Search over the strain along [100] under uniaxial stress for a desired transverse strain of Ga (Cmce)

This search looks for the strain along [100] under uniaxial stress that brings the transverse strain of Ga (Cmce) to 0.117 %, with a tolerance of 0.030 %, using r2SCAN calculations run in the unnamed plane-wave code. Only the settings -1, -0.5, +0.5 and +1 % were available for the runs.

Starting at +1 %, we obtain −0.372 %. With the value too low, the choice of the next setting follows from the fact that a crystal that is stretched in one direction usually shrinks across it. Accordingly, −0.5 % is tried next, and it yields 0.137 %.

Since this matches the target of 0.117 % within the tolerance, no further runs are needed. For reference, interpolation between the runs gives about −0.441 % as the setting for exactly 0.117 %.